For BAs (zinc blende), the density is to be brought to 5.156 g/cm³, within 0.006 g/cm³, by varying the biaxial strain in the (001) plane. Calculations with SCAN in GPAW 26.7.0 supply the values. Only the settings -0.5, 0, +0.5 and +1 % can be computed.

The first run, at 0 %, gives 5.229 g/cm³. So far the result is too high. It is known that stretching a crystal usually lowers its density. The search therefore moves to +1 %, which gives 5.152 g/cm³.

The target is reached at +1 %, which gives 5.152 g/cm³. For exactly 5.156 g/cm³, interpolation between the runs suggests a setting of about +0.948 %.